### Picking a crystal by its minimum direct gap from crystals that contain nitrogen

Using r2SCAN in the unnamed plane-wave code, I calculate the minimum direct gap of 13 crystals that contain nitrogen one by one until one comes to 1.393 eV, within 0.100 eV. Before these calculations, I relaxed the crystal structures with a different method, rVV10.

Below is the mean atomic mass of all candidates, known before the search.

\begin{tabular}{lr}
\hline
candidate & mean atomic mass (u) \\
\hline
BN (P6\_3/mmc) & 12 \\
Al2PN (P-6m2) & 25 \\
AlB3N4 (C2/m) & 14 \\
InBN2 (C2/m) & 38 \\
GaN (P6\_3/mmc) & 42 \\
AlB3As2N2 (Pmm2) & 30 \\
B2PN (C2/m) & 17 \\
AlB3N4 (Amm2) & 14 \\
AlBN2 (P3m1) & 16 \\
AlB2SbN2 (Cm) & 33 \\
AlN (P6\_3/mmc) & 20 \\
AlBN2 (Amm2) & 16 \\
BSbN2 (C2/m) & 40 \\
\hline
\end{tabular}

In earlier results for crystals that contain nitrogen, the mean atomic mass and the minimum direct gap mostly move in opposite directions: a higher mean atomic mass usually means a smaller minimum direct gap. I let this guide the search.

My first calculation is for BSbN2, which gives 0.904 eV. Since the value is too low, I move to AlB2SbN2, whose mean atomic mass is lower at 33 u. The result is 1.460 eV. So this crystal is the one I wanted, and I stop here.